At which strain along [110] under uniaxial stress does the band gap of ZnSe (zinc blende) reach 1.20 eV, within 0.01 eV? This is determined by calculations with PBEsol in VASP. No settings other than 0, +0.75, +1.5 and +2.25 % were considered in the calculations.

First, a run at 0 % is performed, giving 1.23 eV. A value that was too high was obtained in the first run, which used one of the two extreme settings. The remaining candidates all lay on one side, and +0.75 % was taken next. The result was 1.20 eV. The target 1.20 eV is thereby reached within the tolerance, and no further runs were made.